We searched for the biaxial strain in the (0001) plane at which the mean nearest-neighbour distance of ZnBe5Cd3Hg3S12 (P31m) equals 2.2490 Å to within 0.0010 Å. All runs used r2SCAN as implemented in VASP 6.6.1. The calculations are limited to -4.5, -3, -1.5 and 0 %.

A first calculation at 0 % yielded 2.2696 Å. So far the result is too high. It is known that stretching a crystal usually moves its atoms apart. The search therefore moves to −3 %. There the value is 2.2561 Å. A straight line through the last two runs reaches the target at about −4.6 %. The nearest available setting is −4.5 %, which gave 2.2492 Å. This lies within the tolerance of the target value. No further runs are needed.

The following table summarizes every run in the sequence in which it was carried out.

\begin{tabular}{lr}
\hline
strain (\%) & mean nearest-neighbour distance (Å) \\
\hline
0 & 2.2696 \\
-3 & 2.2561 \\
-4.5 & 2.2492 \\
\hline
\end{tabular}